The aim is the biaxial strain in the (0001) plane at which Ni4Pt3SiGe3 (P3m1) has a mean nearest-neighbour distance of 2.4557 Å, to within 0.0020 Å. Calculations use MACE-MPA-0 in MACE. Runs are restricted to -0.8, 0, +0.8 and +1.6 %, and the search is confined to these settings.

Starting at 0 %, the result is 2.4420 Å. It is known that stretching a crystal usually moves its atoms apart. Because the current value is too low, the next run used +1.6 % and obtained 2.4620 Å.

A straight line through the last two runs reaches the target at about +1.10 %. The nearest available setting, +0.8 %, gives 2.4522 Å. No setting reaches the target. The neighbouring settings +0.8 % and +1.6 % bracket 2.4557 Å, but neither result is within the tolerance. The closer one is +0.8 %, at 2.4522 Å, and a straight line between the two results would reach the target at about +1.09 %.